Target: a maximum zone-centre phonon frequency without LO shift of 667.69 cm⁻¹ ± 3.00 cm⁻¹ for LaAlO3 (cubic perovskite). Parameter varied: pressure. Method: MACE-MPA-0, MACE. Calculations can be carried out at the following settings only: 0, 3, 6, 9 and 12 GPa.

At 0 GPa the first result is 622.64 cm⁻¹. Since the result at the extreme setting was already too low, the search continues on the one remaining side with 6 GPa, which gives 658.95 cm⁻¹. The change was in the right sense but too small. A run further along, at 9 GPa, yields 676.26 cm⁻¹. The search ends without a match. Settings 6 GPa and 9 GPa are adjacent, and their results bracket the target of 667.69 cm⁻¹, yet both fall outside the tolerance. The closest is 9 GPa, giving 676.26 cm⁻¹. Linear interpolation between them places the target at about 7.5 GPa.

For reference, the complete set of runs is given below in the order of execution.

```
pressure (GPa)  max. phonon at Γ, no LO shift (cm⁻¹)
0                                             622.64
6                                             658.95
9                                             676.26
```